Among 9 films with (010) faces, the target is an electron affinity of 2.8 eV to within 0.1 eV. Calculations use LDA in SIESTA 5.4.2 and treat one candidate at a time. All calculations used structures relaxed beforehand with PBEsol. Earlier calculations give the band gap of each candidate, listed below.

```
candidate         crystal structure             film  band gap (eV)
SiSn(010)                      Amm2  8.4 Å, H-capped          1.136
Ga2In3AsP4(010)                Imm2            8.1 Å          0.940
Li2ScBiS4(010)                 C2/m            3.8 Å          2.713
Mg4TeSe3(010)                    Cm            6.4 Å          2.427
Si2GeN4(010)                 P2_1/m            7.4 Å          0.959
AlGa2As3(010)                  Imm2            6.0 Å          0.216
Al2GaIn2As5(010)                 Cm            6.2 Å          0.306
Na2SO4(010)                    Fddd            4.9 Å          4.614
SiO2(010)                        Cc            4.4 Å          5.526
```

Earlier results for films with (010) faces show that those with a larger band gap mostly have a smaller electron affinity. This guides the choice of candidates.

For Mg4TeSe3(010), the first candidate, the electron affinity comes out at 3.5 eV. That is too high, so a crystal with a larger band gap comes next: Li2ScBiS4(010), with a band gap of 2.713 eV. It gives 3.0 eV. The result exceeds the target. Moving to a larger band gap, we take Na2SO4(010) (4.614 eV), which gives 1.9 eV. No untried candidate has a band gap between 2.713 eV and 4.614 eV, the range that the results and the search rule point to. The search therefore ends without a result after three runs. The closest computed value was Li2ScBiS4(010)'s, 3.0 eV.